Among 10 crystals of space group Pmn2_1 that contain antimony, one is sought whose density equals 8.9 g/cm³ to within 0.3 g/cm³. Calculations with PET-OMAD-S in UPET 0.3.1 are made for a single candidate at a time. The search is guided by the mean atomic mass, which is already known for all candidates:

```
candidate   mean atomic mass (u)
GaPt2Sb                   145.41
CuAg2Sb                   100.26
Ga2SbAs                    84.03
InPt2Sb                   156.69
In2SbAs                   106.58
Ru2SbP                     88.72
InPd2Sb                   112.36
AlGa2SbAs2                 73.01
VSbTe4                    113.85
IrSbS                     115.35
```

Earlier results for crystals of space group Pmn2_1 that contain antimony show that those with a higher mean atomic mass mostly have a higher density, and this guides the choice of candidates.

The first candidate is In2SbAs, whose density comes out at 5.7 g/cm³. The result lies below the target. The next choice, GaPt2Sb, has a higher mean atomic mass of 145.41 u and gives 13.7 g/cm³. Linear estimate from the last two results: mean atomic mass about 122.11 u. Closest remaining candidate: IrSbS, at 115.35 u. Result: 10.1 g/cm³. This is too high, so a crystal with a lower mean atomic mass comes next: InPd2Sb, whose mean atomic mass is 112.36 u. It gives 9.8 g/cm³. On the basis of the search rule and the values obtained, the required mean atomic mass lies between 106.58 u and 112.36 u. None of the candidates not yet calculated has a mean atomic mass in this interval, and the search therefore stops here. The nearest value obtained was 9.8 g/cm³, for InPd2Sb.